Finding the biaxial strain in the (100) plane at which Zr2TiMoN4 (P2/m) reaches a target mean nearest-neighbour distance

Here the biaxial strain in the (100) plane is varied until the mean nearest-neighbour distance of Zr2TiMoN4 (P2/m) comes to 2.2001 Å, allowing 0.0020 Å either way. Each run is an r2SCAN calculation in VASP. Of all the settings one might want, only -1.5, 0, +1.5 and +3 % can actually be computed.

The first calculation is at 0 % and yields 2.1875 Å. So far the result is too low, and because stretching a crystal usually moves its atoms apart, the search moves to +1.5 %. That run gives 2.2010 Å. That falls within the tolerance around the target, which ends the search.